From a set of 11 crystals that contain zinc, a crystal with a band gap of 2.498 eV, within 0.080 eV, is to be found by successive PBEsol+D3 calculations with GPAW 26.7.0. Structural relaxation was performed separately, using r2SCAN, before the properties were computed. For every candidate, the mean atomic mass is already available and is listed below.

| candidate | structure | mean atomic mass (u) |
|---|---|---|
| Mg3ZnSn2O8 | R-3m | 36.0 |
| Zn5Cd3S8 | P3m1 | 57.5 |
| MgZn5Se6 | Pmm2 | 68.8 |
| Mg3ZnGe2O8 | R-3m | 29.4 |
| Mg3ZnSi2O8 | R-3m | 23.0 |
| MgZn3Te2Se2 | P3m1 | 79.2 |
| MgZn2O3 | I-4m2 | 33.8 |
| ZnSnO3 | R32 | 46.4 |
| Zn3CdTe2Se2 | P3m1 | 90.2 |
| CaZn2O3 | I-4m2 | 36.5 |
| ZnCd5Te6 | P31m | 116.1 |

Candidates are selected on the basis that, for crystals that contain zinc, earlier results mostly link a higher mean atomic mass with a smaller band gap.

1. For Zn3CdTe2Se2, chosen as the starting candidate, the band gap is found to be 0.000 eV.
2. The value falls short of the target, so a candidate with a lower mean atomic mass is chosen. For Mg3ZnSi2O8 (23.0 u), 3.725 eV is obtained.
3. From a straight line through the two most recent results, a mean atomic mass of about 45.1 u is expected to meet the target. ZnSnO3 (46.4 u) comes closest among those left and gives 1.161 eV.
4. A straight line through the last two results places the target at a mean atomic mass of about 34.2 u. Of the remaining candidates, MgZn2O3 (33.8 u) lies closest and gives 1.387 eV.
5. The result lies below the target, and the next candidate is therefore Mg3ZnGe2O8, whose mean atomic mass is lower at 29.4 u. A value of 2.447 eV is obtained.

This crystal is therefore the one sought, and the search was ended after five runs.